**CoNi3Si2Ge2 (P4mm): finding the right strain along [001] under uniaxial stress for a target mean nearest-neighbour distance**

Looking for the strain along [001] under uniaxial stress that puts the mean nearest-neighbour distance of CoNi3Si2Ge2 (P4mm) at 2.3786 Å to within 0.0030 Å, using SevenNet-0 calculations in SevenNet. The available settings are limited to -1.6, -0.8, 0, +0.8 and +1.6 %, and the answer must be sought among these.

First run at 0 %: 2.3611 Å. The value so far is too low. Since stretching a crystal usually moves its atoms apart, the next run uses +1.6 %, which gives 2.3865 Å. A straight line through the last two runs hits the target at about +1.10 %. The nearest available setting is +0.8 %, which gives 2.3784 Å. This falls within the tolerance of the target, and the search ends after three runs.